This section identifies which of 11 crystals that contain ruthenium has a mean nearest-neighbour distance of 2.4271 Å, within 0.0200 Å. We calculated candidates one by one with PBEsol in VASP. The table gives the mean atomic mass, known beforehand for all candidates.

| candidate | structure | mean atomic mass (u) |
|---|---|---|
| Co2Ni2Pt3Ru | P4mm | 115.2 |
| IrRu3Si4 | Pm | 76.0 |
| CoRu3 | Imm2 | 90.5 |
| NiAgRu6 | P-6m2 | 96.6 |
| Co3Ni2Ru3 | Pmm2 | 74.7 |
| Ru2NClF2 | Pmmm | 48.3 |
| TiAlRu | Amm2 | 58.6 |
| TiTaCo3Ru3 | P4mm | 88.6 |
| RhRu | P4/mmm | 102.0 |
| GaRu2 | P6/mmm | 90.6 |
| La2ScRuO6 | I4/m | 52.0 |

Among crystals that contain ruthenium, a higher mean atomic mass mostly goes with a larger mean nearest-neighbour distance, according to earlier results. This trend guided the search.

The first calculation, for Ru2NClF2, gives 2.0805 Å. The result falls short of the target. TiTaCo3Ru3, with its higher mean atomic mass of 88.6 u, gives 2.5620 Å. A straight line through the last two results points to a mean atomic mass near 77.3 u. The nearest candidate left is IrRu3Si4 (76.0 u), and it gives 2.4288 Å. This crystal meets the target of 2.4271 Å, and the search ends.